Identifying a crystal of suitable density among crystals of space group P4/mmm that contain germanium

The search covers 12 crystals of space group P4/mmm that contain germanium and seeks a density of 8.054 g/cm³, within 0.200 g/cm³. The density of each candidate is calculated separately with PBE in the unnamed plane-wave code.

The mean atomic mass of each candidate is already known and is listed below.

| candidate | mean atomic mass (u) |
|---|---|
| Ti6Ge | 51.4 |
| Zn3GeO | 57.0 |
| Ga2GeO3 | 43.3 |
| Ca2Ge2N | 47.9 |
| RbGeN | 57.4 |
| Zr6RuGe | 90.1 |
| RuSiGe3 | 69.4 |
| TiRu4Ge | 87.5 |
| Ge2Sb3Se | 98.3 |
| Mo2Ge | 88.2 |
| W2Ge3 | 117.1 |
| Zr2TaGe2 | 101.7 |

Earlier results for crystals of space group P4/mmm that contain germanium show that those with a higher mean atomic mass mostly have a higher density. This guides the choice of candidates.

Starting with Mo2Ge, the density is found to be 7.008 g/cm³.

The result lies below the target. The search therefore moves to Zr2TaGe2, whose mean atomic mass is higher at 101.7 u, and obtains 6.219 g/cm³.

The value for Zr2TaGe2 departs from the expected trend and moves away from the target. This shows that the mean atomic mass is not the sole influence. The search continues. Because the result is too low, W2Ge3 is calculated next. Its mean atomic mass of 117.1 u is higher, and it yields 8.149 g/cm³.

This is the crystal that was looked for, and the search ends.